### Finding the biaxial strain in the (001) plane that gives TlAuSe2 (I-4m2) a set Fermi velocity

Using LAK in VASP, we searched for the biaxial strain in the (001) plane giving a Fermi velocity of 3.813 ×10⁵ m/s for TlAuSe2 (I-4m2), to within 0.004 ×10⁵ m/s. The geometries used here came from an earlier relaxation with r2SCAN. The search was limited to the settings for which runs were possible, namely -1, -0.5, 0, +0.5 and +1 %.

Starting at 0 %, we obtained 3.852 ×10⁵ m/s. As the value was too high and the direction unclear, we made a second run at -0.5 %. The result was 3.889 ×10⁵ m/s. From a straight line through the last two points, the target lay at about +0.53 %. The run at +0.5 %, the nearest setting, gave 3.824 ×10⁵ m/s. The previous step fell short, so +1 %, further along, came next. It gave 3.814 ×10⁵ m/s. That result lay close enough to the target of 3.813 ×10⁵ m/s, so no further runs were made.

The runs described above are summarised below in chronological order.

```
strain (%)  mean Fermi velocity (×10⁵ m/s)
0                                    3.852
-0.5                                 3.889
0.5                                  3.824
1                                    3.814
```